**Determination of the biaxial strain in the (0001) plane at which ScAl6InN8 (R-3m) attains a target band gap**

The question addressed was at which biaxial strain in the (0001) plane the band gap of ScAl6InN8 (R-3m) attains 1.380 eV, within 0.005 eV. It was answered by PBE calculations performed with VASP. For this search, computations are limited to the settings -1, 0, +1 and +2 %.

The starting point was 0 %, for which 1.360 eV was found. With the value below the target and only one run available, a second point was required. At +2 %, 1.399 eV was obtained.

According to a straight line through the last two runs, the target lies at about +1.0 %. The closest setting available, +1 %, gave 1.383 eV. This lies within the tolerance, and the search is ended.